### The pressure required for a target mean nearest-neighbour distance in NbSn2S6 (P-3m1)

The aim was to find the pressure for which the mean nearest-neighbour distance of NbSn2S6 (P-3m1) equals 2.5446 Å within 0.0020 Å. All runs used rVV10 in the unnamed code. Calculations are available only at the following settings: 0, 2, 4 and 6 GPa.

The first run, at 2 GPa, gives 2.5672 Å.

Because pressure usually brings the atoms closer together, a value that is too high indicates on which side the target lies. The next run was therefore made at 6 GPa and yielded 2.5452 Å. This agrees with the target of 2.5446 Å within the tolerance, and the search ends after two runs.